At which strain along [010] under uniaxial stress does the mean nearest-neighbour distance of TiSi (Pnma) reach 2.462 Å, within 0.001 Å? This section answers the question with PBEsol calculations in the unnamed plane-wave code. Calculations are available only at -1, -0.5, 0, +0.5 and +1 %.

The first run, at +1 %, gives 2.473 Å. So far the value is too high. It is known that stretching a crystal usually moves its atoms apart. The next run accordingly used 0 % and obtained 2.468 Å. A straight line through the previous two results crosses the target at about −1.20 %. Taking the nearest available setting, −1 %, yields 2.462 Å. This lies within the tolerance, and the search ends after three runs.